The mean nearest-neighbour distance of PtSnSe2S2 (P3m1) as a function of shear strain between [11-20] and [0001]

My aim in this section is to find the shear strain between [11-20] and [0001] at which PtSnSe2S2 (P3m1) attains a mean nearest-neighbour distance of 2.552 Å, to within 0.001 Å. The calculations were done with rev-vdW-DF2, using VASP. Calculations are available only at the following settings: 0, +1.12, +2.25 and +3.38 %.

The first run, at 0 %, gives 2.558 Å. I began at one end of the range of settings, and the result there was too high. All remaining candidates lie on the opposite side, so the second run uses +1.12 %. It gives 2.555 Å. Drawing a straight line through the two most recent points, I expect the target at about +2.2 %. The nearest setting I can use is +2.25 %, giving 2.552 Å. The result falls within the tolerance, and three runs were enough to reach it.